**Finding a crystal with a wanted band gap among crystals that contain chlorine**

We searched 15 crystals that contain chlorine for a band gap of 6.01 eV within 0.20 eV, calculating one candidate at a time with WC in Elk. Structures were relaxed beforehand with PBE. Candidates and their mean atomic mass, known beforehand:

```
candidate          structure  mean atomic mass (u)
CuAgCl2               P4/mmm                 60.58
LiCl               rock salt                 21.20
BaBrCl                P4/nmm                 84.23
Cs2InAgCl6             Fm-3m                 70.12
Y2Cl3                   C2/m                 56.83
LiCl             zinc blende                 21.20
Cd2BiCl                P-6m2                117.31
CsCaCl3     cubic perovskite                 55.87
NaCuCl2               P4/mmm                 39.36
CsCaBrCl2             P4/mmm                 64.76
CsPbI2Cl                Pmmm                125.87
BaCl2               fluorite                 69.41
LiCl                wurtzite                 21.20
Cd2AsCl                 P3m1                 83.80
LaYCl6                   P-6                 55.06
```

Following earlier results for crystals that contain chlorine, in which a higher mean atomic mass mostly came with a smaller band gap, the choice is made accordingly.

Starting with Y2Cl3, the band gap comes out as 0.67 eV. Too low. Next is LiCl (rock salt), with the lower mean atomic mass of 21.20 u, giving 6.08 eV. That matches 6.01 eV within tolerance, and this crystal is the one looked for, found after two runs.